Choosing the biaxial strain in the (0001) plane that gives AlGaIn4As6 (P3m1) a wanted density

The task is to find the biaxial strain in the (0001) plane that gives AlGaIn4As6 (P3m1) a density of 5.21 g/cm³. The result may differ from the target by 0.01 g/cm³. Each run uses PET-OMAD-S in UPET. The only settings that can be computed are 0, +0.8, +1.6 and +2.4 %.

The first run is at 0 %. It gives 5.27 g/cm³.

At this point the value is too high. The relevant fact is that stretching a crystal usually lowers its density. This points to +0.8 % as the next setting. The run gives 5.21 g/cm³.

This value is close enough to 5.21 g/cm³. The search ends after two runs.